At which pressure does the lattice parameter c of H2C9S2N2Cl2 (P-1) reach 10.0889 Å, within 0.0050 Å? We answer this with PET-MAD-S 1.6+D3(BJ) calculations in UPET. The choice is limited to 0, 0.5, 1, 1.5 and 2 GPa. A run at a setting in between is not possible.

At 0 GPa, the first run gives 10.1906 Å. With the value too high, and knowing that pressure usually shortens the lattice parameters, we choose 1 GPa. This run gives 10.1255 Å. A straight line through the last two runs reaches the target at about 1.56 GPa. The nearest available setting is 1.5 GPa. It gives 10.1074 Å. The linear estimate from the last two runs is about 2.01 GPa. The closest setting we can use is 2 GPa. There the result is 10.0904 Å. The value matches 10.0889 Å within the tolerance, and no further run is needed.

The runs are summed up in the table that follows. They appear in the order in which they were made.

| pressure (GPa) | c (Å) |
|---|---|
| 0 | 10.1906 |
| 1 | 10.1255 |
| 1.5 | 10.1074 |
| 2 | 10.0904 |